Find, with r2SCAN+D3(BJ) in GPAW 26.7.0, the strain along [0001] under uniaxial stress that gives GaInSeS (P-6m2) a minimum direct gap of 0.820 eV within 0.010 eV. Each structure was first relaxed with PBE+D3(BJ). The calculations can be run at -3, -2, -1 and 0 % and at no other setting.

The first run, at 0 %, gives 1.059 eV. Since the first run, at an end setting, already gave a value that is too high, only one side is left. Next: -2 %, giving 0.899 eV.

Drawing a straight line through the last two results gives roughly -3.0 %. The closest setting, -3 %, yields 0.815 eV. The target of 0.820 eV is met within the tolerance, and the search stops here.